Goal: find which of 14 crystals of space group P-6m2 that contain bromine has a density of 6.08 g/cm³, within 0.10 g/cm³. Candidates are calculated one at a time with PBE in Quantum ESPRESSO. The candidates and their known mean atomic masses are listed below.

```
candidate,mean atomic mass (u)
Mg2PBr,39.9
Rb4CuPBr3,75.1
RbPb2PBr2,115.1
In3I2Br,113.0
K3BrCl2,44.7
Rb4CuBiBr3,94.9
Rb4CuSbBr3,85.2
Cs2Zn2Br3Cl3,74.3
Tl3I2Br,157.8
Ag3I2Br,109.6
YBe2BrN2,35.8
Rb4CuAsBr3,80.0
Rb3BrCl2,67.9
Cs3BrCl2,91.6
```

Among crystals of space group P-6m2 that contain bromine, a higher mean atomic mass has mostly gone with a higher density in earlier results, and the choice follows this.

Rb4CuBiBr3 comes first and gives 3.23 g/cm³. The value falls short, so we choose a higher mean atomic mass. Tl3I2Br, with 157.8 u, gives 6.14 g/cm³. With the target, 6.08 g/cm³, met, this is the crystal sought. The search ends after two runs.